To find a crystal with a bulk modulus of 138.72 GPa (tolerance 10.00 GPa) among 10 crystals of space group I4/mmm, we calculated candidates individually with PBEsol in VASP. Earlier calculations provide the volume per atom for every candidate, as given below.

| candidate | volume per atom (Å³) |
|---|---|
| AlCu5Hg2 | 13.96 |
| Na3P | 20.63 |
| PtRhIr2 | 14.15 |
| PtRhRu2 | 13.75 |
| Sr5Pb3 | 35.12 |
| HfV2CN2 | 9.78 |
| Zr2TiC3 | 11.90 |
| LaCo2Si2 | 15.57 |
| Zr2HfN3 | 11.65 |
| K2CdH4 | 15.97 |

The choice of the next candidate was based on earlier results for crystals of space group I4/mmm, in which a larger volume per atom mostly accompanies a lower bulk modulus. With Zr2TiC3 as the first candidate, the bulk modulus is 238.69 GPa. Next, K2CdH4 was chosen for its larger volume per atom of 15.97 Å³, since the previous value was too high. It yields 25.28 GPa. Following the linear estimate of about 13.81 Å³ for the volume per atom, the next candidate was PtRhRu2 (13.75 Å³), which yields 322.18 GPa. Assuming a linear relation between the last two points, the target corresponds to a volume per atom of roughly 15.12 Å³. Among the candidates left, LaCo2Si2 is closest at 15.57 Å³, and it yields 131.97 GPa. The search among crystals stopped here, with the sought crystal identified after four runs.